### Which biaxial strain in its plane gives WMoSe4 (single layer) the desired minimum direct gap

The goal is a minimum direct gap of 1.310 eV for WMoSe4 (single layer), within 0.010 eV. We vary the biaxial strain in its plane and calculate with PBEsol in VASP 6.6.1. Calculations are available only at 0, +1, +2 and +3 %.

At +2 %, the result is 1.399 eV. The result is too high. To find the direction, we run at +3 % and obtain 1.306 eV. This is within the tolerance of the target, so the search stops.